For Co3Ru2Si10 (R-3m), the pressure was sought at which the mean nearest-neighbour distance equals 2.2580 Å to within 0.0020 Å, using VASP with PBEsol. Only the settings 0, 2.5, 5 and 10 GPa can be used for the runs.

Starting at 0 GPa gave 2.2935 Å. It is known that pressure usually brings the atoms closer together. Because the current value is too high, 5 GPa was chosen next, and it yielded 2.2748 Å. From a straight line through the last two points, the target is expected at approximately 9.5 GPa, so the nearest available setting, 10 GPa, was used next, giving 2.2582 Å. The target of 2.2580 Å is thereby met within the tolerance, and the search was stopped.